A bulk modulus of 68 GPa, within 4 GPa, is the target. The 14 candidates are crystals that contain silver, and each is calculated individually with PET-OMAD-S in UPET. The formation energy of each candidate is known from earlier calculations. The following table lists these values.

| candidate | structure | formation energy (eV/atom) |
|---|---|---|
| Cs2AgBiBr6 | Fm-3m | −1.24 |
| Ca2AgGe | Amm2 | −0.45 |
| Mg4AgAu3Sb4 | P-43m | −0.39 |
| InAg6Sn | P4/mmm | −0.04 |
| CdAg5Pb2 | Pmm2 | 0.05 |
| CaLiAlAg | F-43m | −0.16 |
| Ag2HgSnSe3S | Cm | −0.21 |
| AlAgPtRu | F-43m | −0.15 |
| CuAgSn | I4/mmm | 0.02 |
| MgZnAg6 | P4/mmm | −0.10 |
| K3AgCl4 | Pm-3m | −1.53 |
| Al3Cu2Ag | P2/m | −0.12 |
| Al4Cu11Ag | P-4m2 | −0.17 |
| Cu2AgSn | P2_1/m | 0.01 |

Among crystals that contain silver, a higher formation energy mostly goes with a higher bulk modulus, as earlier results show. The search uses this to choose the next candidate.

The first candidate, Cs2AgBiBr6, gives 25 GPa. A result that is too low calls for a higher formation energy. The candidate Ca2AgGe has −0.45 eV/atom. It yields 39 GPa. Being below the target, this calls for a candidate with a higher formation energy. CaLiAlAg, at −0.16 eV/atom, gives 46 GPa. Since the result is too low, CdAg5Pb2 is chosen next for its higher formation energy of 0.05 eV/atom. It yields 66 GPa. This crystal is therefore the one that was sought.